Task: find the pressure at which the band gap of CuI (zinc blende) reaches 1.870 eV, within 0.006 eV. Calculations with r2SCAN+D3(BJ) in VASP 6.6.1 answer this. Runs are possible only at 0, 0.5, 1 and 2 GPa.

The search begins at 0 GPa, with a result of 1.746 eV. The opening run at the end of the available range fell short of the target. With one side excluded, 1 GPa is tried next. It gives 1.810 eV. From a straight line through the last two points, the target lies near 1.94 GPa. At 2 GPa, the nearest setting, the result is 1.869 eV. The result lies within the tolerance, and no further runs are needed.

Below, the runs appear in the order in which they were made, with their results.

```
pressure (GPa)	band gap (eV)
0	1.746
1	1.810
2	1.869
```